At which pressure does the lattice parameter a of Ge6O (P-31m) come to 5.421 Å, within 0.020 Å? I answered this with calculations using PBEsol in VASP. Only 0, 5, 10 and 20 GPa can be used as settings.

The first run, at 20 GPa, gives 5.053 Å. The value so far is too low. Since pressure usually shortens the lattice parameters, I moved to 10 GPa, which gave 5.183 Å. The last step went in the right direction but not far enough, so I continued to 5 GPa. It gives 5.264 Å. Drawing a straight line through the two most recent results puts the target at roughly -4.7 GPa. The nearest setting I can use is 0 GPa. It gives 5.433 Å. The value is within the tolerance, so the search was complete after four runs.

The table below lists all runs described above, in the order in which I carried them out.

```
pressure (GPa)  a (Å)
20              5.053
10              5.183
5               5.264
0               5.433
```